From a set of 10 crystals that contain ruthenium, a crystal with a Sommerfeld coefficient of 0.627 mJ/(K²·mol of atoms), within 0.100 mJ/(K²·mol of atoms), is to be found by successive PBEsol+DMFT calculations with w2dynamics. Structural relaxation was performed separately, using r2SCAN, before the properties were computed. The DMFT results are for the paramagnetic state at 600 K.

Values of the maximum instantaneous d-shell moment from earlier calculations are given below for all candidates.

| candidate | structure | max. instantaneous moment of a d shell (μB) |
|---|---|---|
| Co3Ni3Ru | R3m | 1.69 |
| Al2Ru3Mo3 | R32 | 1.76 |
| PtRu | CsCl type | 1.67 |
| RuSi | Pnma | 1.44 |
| Ta2CrRuN2 | P4mm | 2.20 |
| Al4Co2RhRu | I4/mmm | 1.34 |
| Al3Ru2 | P-3m1 | 1.38 |
| Ba2TiRuO6 | P4/mmm | 1.78 |
| Ti3Ru | Cmcm | 1.68 |
| HfInIrRu | F-43m | 1.43 |

In previous results for crystals that contain ruthenium, the maximum instantaneous d-shell moment and the Sommerfeld coefficient tend to rise together, so a larger maximum instantaneous d-shell moment is taken to indicate a larger Sommerfeld coefficient when candidates are selected.

For Ti3Ru, chosen as the starting candidate, the Sommerfeld coefficient is found to be 2.552 mJ/(K²·mol of atoms). The result lies above the target, and the next candidate is therefore RuSi, whose maximum instantaneous d-shell moment is smaller at 1.44 μB. A value of 1.906 mJ/(K²·mol of atoms) is obtained. As the result is too high, Al4Co2RhRu is calculated next, its maximum instantaneous d-shell moment of 1.34 μB being smaller. It yields 0.700 mJ/(K²·mol of atoms). The target of 0.627 mJ/(K²·mol of atoms) is thus met by this crystal, and no further candidates were examined.